Question: which of 10 crystals that contain germanium has an effective hole mass of 0.4 mₑ, within 0.1 mₑ? The effective hole mass is calculated for one candidate at a time, with r2SCAN in GPAW 26.7.0. Listed here: minimum direct gap for every candidate, taken from earlier calculations.

```
candidate          structure  minimum direct gap (eV)
TlGeI3      cubic perovskite                     0.34
Si5Ge                   Imm2                     1.26
SiGeO4               P-42_1m                     3.87
TiGeO4                  Cmmm                     1.68
In2Ge2O7                C2/m                     2.71
MgZrCdGeO6                R3                     3.76
Si5Ge                  P-3m1                     1.39
MgGeP2                 I-42d                     1.74
HfPtGe          half-Heusler                     1.62
Si9Ge                    I-4                     1.49
```

Earlier results for crystals that contain germanium show that those with a larger minimum direct gap mostly have a larger effective hole mass. This guides the choice. Starting with Si5Ge (P-3m1), the effective hole mass comes out at 0.2 mₑ. The result lies below the target. The next candidate therefore has a larger minimum direct gap: TiGeO4, at 1.68 eV, which gives 1.7 mₑ. The last two results, joined by a straight line, point to a minimum direct gap of about 1.43 eV. Taking Si9Ge, at 1.49 eV, gives 0.2 mₑ. The result is below target. Next comes HfPtGe, whose minimum direct gap is larger at 1.62 eV, and it gives 0.3 mₑ. Search ends at HfPtGe, which gives 0.3 mₑ.